It is to be determined at which pressure the lattice parameter b of Si4Ge5Sn2C (Cm) is 3.80 Å, with a tolerance of 0.01 Å. PBE calculations in VASP are used for this. Calculations can be carried out only at the following settings: 0, 2, 4 and 6 GPa.

A first run was made at 0 GPa, giving 3.91 Å. With the value so far being too high, the search is moved towards 2 GPa, because pressure usually shortens the lattice parameters. This run gives 3.87 Å. According to a straight line through the last two points, the target lies at about 5.5 GPa. A run at the nearest setting, 6 GPa, yielded 3.80 Å. The result lies within the tolerance of the target, and no further runs are made. In total, three runs were required.